For Al4GaP5 (I-4), the thickness of a film with (100) faces is varied until the minimum direct gap reaches 1.20 eV within 0.03 eV. Each run is an MS2 calculation in GPAW 26.7.0. Before these calculations, the crystal structures had been relaxed with PBEsol. Results are available for 4.3, 8.6, 13 and 17.3 Å, and nowhere in between.

At 4.3 Å, the starting run gives 0.89 eV.

With the first run at an extreme setting and a result below the target, there is no room to go further out. The search continues with 8.6 Å and obtains 1.21 eV. This is within the tolerance, so the search ends here.